### Finding a crystal with a given formation energy among crystals of space group P4/mmm that contain tungsten

The search covers 11 crystals of space group P4/mmm that contain tungsten. Sought: a formation energy of −0.25 eV/atom within 0.02 eV/atom, calculated with r2SCAN in GPAW 26.7.0, one candidate per run. Each candidate's mean atomic mass is already available:

| candidate | mean atomic mass (u) |
|---|---|
| ReW3 | 184.43 |
| TaRh6W | 122.78 |
| TiRu5W4 | 128.86 |
| Al5AgWMo | 65.32 |
| Ti2TaAlW4 | 129.88 |
| CuPt2W | 159.39 |
| TaAlW4Mo2 | 141.90 |
| TaRu3W4 | 152.44 |
| Na2TiWO6 | 37.37 |
| VWSi2Ge2 | 72.70 |
| PtRhW6 | 175.13 |

The choice of candidate relies on earlier results for crystals of space group P4/mmm that contain tungsten, in which a higher mean atomic mass mostly came with a higher formation energy.

First run on Na2TiWO6: −2.56 eV/atom.

Since the value is below the target, PtRhW6 follows, with its higher mean atomic mass of 175.13 u. It gives 0.11 eV/atom.

Linear estimate from the last two results: mean atomic mass about 156.56 u. Closest remaining candidate CuPt2W (159.39 u) gives −0.26 eV/atom.

That matches the target within tolerance. The search ends with this crystal.